Which of 9 films with (110) faces has an ionisation energy of 6.624 eV, within 0.090 eV? This was determined by calculating the ionisation energy of one candidate at a time in SIESTA 5.4.2 with PBE. All structures were relaxed with PBEsol before these calculations were carried out.

Values of band gap known from earlier calculations are listed below for each candidate:

| candidate | crystal structure | film | band gap (eV) |
|---|---|---|---|
| BN(110) | zinc blende | 7.6 Å | 2.4 |
| YSc2N3(110) | I4/mmm | 4.6 Å | 0.3 |
| ZnSe2(110) | Pa-3 | 4.4 Å | 1.0 |
| GaSb(110) | zinc blende | 4.3 Å | 1.0 |
| GaN(110) | zinc blende | 20.7 Å | 1.7 |
| Pb4Se3S(110) | P4/mmm | 15.1 Å | 0.7 |
| AlP(110) | – | 10 Å, P at the surface | 1.0 |
| Cs2NiF6(110) | Fm-3m | 12.5 Å | 1.4 |
| CdGeAs2(110) | I-42d | 8.4 Å | 0.6 |

The choice was guided by a trend seen in earlier results for films with (110) faces: a larger band gap mostly comes with a higher ionisation energy.

A first calculation for YSc2N3(110) yields 2.663 eV. This is too low, so a crystal with a larger band gap is taken next: BN(110), with a band gap of 2.4 eV. It gives 6.608 eV. With the target of 6.624 eV matched within tolerance, the search ends at this crystal after two runs.